Which share of Br replaced by Cl gives CsPbBr3 (cubic perovskite) a formation energy of -1.70 eV/atom, within 0.01 eV/atom? Each run is an r2SCAN calculation in GPAW. Only the settings 0, 33.3, 66.7 and 100 % are open for runs.

The first run, at 0 %, gives -1.60 eV/atom. The first run used a setting at one end of the available range, and its value came out too high. Only settings on one side remain, so the next run uses 66.7 %. It gives -1.71 eV/atom. That lies close enough to the target of -1.70 eV/atom, and the search stops here after two runs.